## Choosing the share of Ge replaced by Si that gives BaGeO3 (P2_12_12_1) its target lattice parameter c

The lattice parameter c of BaGeO3 (P2_12_12_1) is to be brought to 12.67 Å, within 0.02 Å, by choosing the share of Ge replaced by Si. Each run is a PBEsol calculation in CP2K. Restrict the search to 0, 25, 50, 75 and 100 %, since these are the only settings at which runs can be carried out.

Run 1 at 25 %: 12.91 Å. Since the result exceeds the target and one run gives no direction, we next try 0 % and obtain 13.00 Å. A straight line through the last two runs reaches the target at about 92 %. The nearest available setting is 100 %, which gives 12.56 Å. A straight line through the two latest results meets the target near 75 %, so the next run is at 75 %: 12.66 Å. That lies within the tolerance, and the search is complete after four runs.